# Locating a wanted ionisation energy among films that contain oxygen

One candidate at a time, PBEsol calculations in VASP give the ionisation energy of 11 films that contain oxygen, with the aim of reaching 4.94 eV within 0.10 eV.

For each candidate, the band gap is already known from earlier calculations and is given below.

| candidate | crystal structure | film | band gap (eV) |
|---|---|---|---|
| MgZn2CdO4(11-20) | P3m1 | 8.3 Å | 1.129 |
| MgZnO2(100) | Pmmn | 7.5 Å | 0.596 |
| HfTiO4(001) | P-42_1m | 18.5 Å | 2.402 |
| CsInO2(11-20) | P6_3/mmc | 8.5 Å | 1.611 |
| Sc2Al8O15(0001) | – | 11 Å, Sc at the surface | 2.000 |
| Ba3In2O6(101) | I4/mmm | 4.1 Å | 1.242 |
| BiPO4(001) | Cmcm | 7.2 Å | 4.030 |
| Ti2N2O(110) | Cmc2_1 | 5.1 Å | 2.305 |
| ScTaO4(001) | P2/c | 10.2 Å | 3.292 |
| CaLi2SiO4(100) | I-42m | 10.0 Å | 3.937 |
| Zr3Hf3S4O8(001) | – | 8 Å, S at the surface | 2.009 |

Earlier results for films that contain oxygen show that those with a larger band gap mostly have a higher ionisation energy. This guides the choice of the next candidate. Starting with Ba3In2O6(101), the calculation gives 4.52 eV. With the value too low, a candidate with a larger band gap follows. CsInO2(11-20), whose band gap is 1.611 eV, gives 3.46 eV. With CsInO2(11-20), the result moved in the wrong direction, so the band gap does not fully determine the outcome. The search continues from here. With the value too low, a candidate with a larger band gap follows. HfTiO4(001), whose band gap is 2.402 eV, gives 5.08 eV. According to a straight line through the last two results, a band gap of about 2.334 eV should meet the target. The closest of the remaining crystals is Ti2N2O(110), with 2.305 eV, which gives 4.89 eV. The search ends here, as this crystal is the one that was looked for.